### Search for the biaxial strain in the (001) plane at which GeSnC14 (P-4m2) reaches a target strain normal to the plane

The target is a strain normal to the plane of 0.460 % for GeSnC14 (P-4m2), with an accepted deviation of 0.050 %. The required biaxial strain in the (001) plane is found from a series of r2SCAN calculations in VASP 6.6.1. Only the settings -1, -0.5, +0.5 and +1 % are available for runs.

A first calculation at -0.5 % yields 0.241 %. So far the result is too low. It is known that a crystal that is stretched in a plane usually gets thinner across it. The search is therefore moved to -1 %, and 0.487 % is obtained.

The search therefore ends, the target of 0.460 % having been reached within the tolerance after two runs. If the results are interpolated, a value of exactly 0.460 % corresponds to a setting of about -0.945 %.